We search 10 crystals of space group P-3 for a minimum direct gap of 6.41 eV, within 0.20 eV. Each candidate is calculated in turn with HSE06@PBE in GPAW. Before these calculations, all structures had been relaxed with PBE.

The candidates and their known mean atomic mass are listed here.

```
candidate    mean atomic mass (u)
K2Sr2Si2O7                  32.43
BaLi2MgP2O8                 26.10
CaLi2MgP2O8                 19.16
K2Si2Pb2O7                  50.83
SrLi2MgP2O8                 22.55
Tl2SnAs2S6                  79.06
HfTl2As2S6                  84.50
BaNa2MgP2O8                 28.40
Li2MgPbP2O8                 31.09
Rb2SnF6                     44.85
```

Among crystals of space group P-3, earlier results link a higher mean atomic mass to a smaller minimum direct gap in most cases. We use this to choose.

A first calculation on K2Sr2Si2O7 gives 4.78 eV.

Too low. Next is CaLi2MgP2O8, whose mean atomic mass is lower at 19.16 u. The result is 7.42 eV.

Drawing a straight line through the last two results gives a mean atomic mass near 24.24 u. Next is SrLi2MgP2O8, with 22.55 u. It gives 7.56 eV.

The result for SrLi2MgP2O8 moved away from the target, against the rule of thumb. The mean atomic mass is not all that counts. The search continues. To bring the value down, a crystal with a higher mean atomic mass is chosen. This is BaNa2MgP2O8 (28.40 u), which gives 7.07 eV.

The linear estimate for the mean atomic mass is about 36.28 u. Li2MgPbP2O8 comes closest among the remaining candidates, at 31.09 u. Result: 6.47 eV.

This is the crystal sought. The search ends after five runs.